The aim is to locate the biaxial strain in the (0001) plane for which the mean nearest-neighbour distance of GaIn3TeSe3 (P3m1) comes to 2.665 Å within 0.001 Å, using PBE+D3(BJ) in VASP 6.6.1. We can run the calculation at -1.2, 0, +1.2 and +2.4 % and at no other setting.

Starting at 0 %, the calculation yields 2.655 Å. Because stretching a crystal usually moves its atoms apart, a result that is too low points toward +1.2 %. Running that setting gives 2.665 Å. With 2.665 Å at +1.2 %, the target of 2.665 Å is reached within tolerance, which took two runs.